Which of 12 films that contain titanium has an electron affinity of 3.078 eV, within 0.100 eV? We answer this by calculating the electron affinity with r2SCAN in the unnamed code, one candidate after the other.

Earlier calculations have already provided the band gap of these candidates. They are listed here.

```
candidate,crystal structure,film,band gap (eV)
BaTiS4(001),C2/c,13.9 Å,1.57
SrZrTiPbO6(100),I-4,8.6 Å,2.90
ZrTiO4(100),Pmma,9.7 Å,2.63
ZrTi3O8(100),Cmmm,9.7 Å,1.91
K2TiF6(10-10),P-3m1,14.8 Å,5.43
LiLaTiO4(100),P4/nmm,7.5 Å,3.39
Sc2TiSiO7(010),Cm,13.0 Å,4.27
Ti3Pb2O8(110),C2/m,16.0 Å,2.37
TiS2(010),Pca2_1,11.8 Å,0.50
TiCoO3(0001),R-3,14.0 Å,1.07
TiO2(001),C2/m,12.4 Å,2.95
SrCaTi2O6(100),I-42m,5.4 Å,3.64
```

The search is guided by a trend seen in earlier results for films that contain titanium. Those with a larger band gap mostly have a smaller electron affinity. First up is Sc2TiSiO7(010), with a result of 2.222 eV. The target lies above this result, so the search continues with LiLaTiO4(100), which has a smaller band gap of 3.39 eV. It yields 1.955 eV. Against the rule of thumb, LiLaTiO4(100) takes us further from the target. Clearly other factors matter besides the band gap, so the search continues. Since the value is too low, we pick Ti3Pb2O8(110), whose band gap is smaller at 2.37 eV. The calculation gives 3.078 eV. Since this matches 3.078 eV within the tolerance, the search ends with this crystal.